Search over biaxial strain in the (10-10) plane for Y3ScO6 (R3). Goal: mean nearest-neighbour distance = 2.1619 Å within 0.0005 Å. Runs: PBEsol, VASP. Runs are available only at -0.5, 0, +0.5 and +1 %.

The first calculation, at +0.5 %, gives 2.1600 Å. Value so far is too low. Since stretching a crystal usually moves its atoms apart, the next setting is +1 %, which gives 2.1622 Å. The result is close enough to 2.1619 Å. Search ends.